For NaCoO2 (R-3m), the aim is a basal-plane lattice thermal conductivity at 300 K of 43 W/(m K), within 1 W/(m K), by adjusting the biaxial strain in the (0001) plane. Each run is calculated with PBEsol in Quantum ESPRESSO 7.5. Runs could be performed at -2, -1, 0, +1 and +2 % and at no other settings.

The search starts at 0 %, which gives 48 W/(m K). With the value too high and only one run so far, a second run at +1 % is needed. It yields 44 W/(m K). The result meets the target of 43 W/(m K) within the tolerance, so the search stops here.